To find the biaxial strain in its plane at which the mean nearest-neighbour distance of BiSbTe2Se (single layer) is 2.971 Å, within 0.001 Å, I ran a series of calculations with PBEsol in VASP 6.6.1. Runs are possible only at 0, +0.5, +1 and +1.5 %, so that is the set of settings to choose from.

The first run, at 0 %, gave 2.962 Å. Since the value was too low and stretching a crystal usually moves its atoms apart, the sensible next step was +1 %. It gave 2.971 Å. Since this lies within the tolerance, the search was complete after two runs.